Which of 11 crystals of the CsCl type that contain palladium has an elastic constant C44 of 47 GPa, give or take 2 GPa? To answer this, we calculate the elastic constant C44 of one candidate after another, using PET-OMAD-S in UPET.

The following table shows the volume per atom for each candidate, as obtained in earlier calculations.

\begin{tabular}{lr}
\hline
candidate & volume per atom (Å³) \\
\hline
CaPd & 20.8 \\
BePd & 11.0 \\
GaPd & 14.4 \\
CuPd & 13.0 \\
LiPd & 12.7 \\
ScPd & 17.4 \\
MgPd & 15.5 \\
AlPd & 14.1 \\
LuPd & 19.6 \\
CdPd & 16.6 \\
InPd & 17.1 \\
\hline
\end{tabular}

Earlier results for crystals of the CsCl type that contain palladium show that those with a larger volume per atom mostly have a lower elastic constant C44, and we use this to guide the choice of candidates.

We start with GaPd, whose elastic constant C44 comes out as 51 GPa.

Too high. A crystal with a larger volume per atom should bring us closer, so we try MgPd with 15.5 Å³, which gives 63 GPa.

The result for MgPd moved away from the target, against the rule of thumb, so the volume per atom is not all that counts. We continue the search. Because the value is above the target, we look for a larger volume per atom and take ScPd (17.4 Å³). Its result is 47 GPa.

This is the crystal we wanted, found after three runs.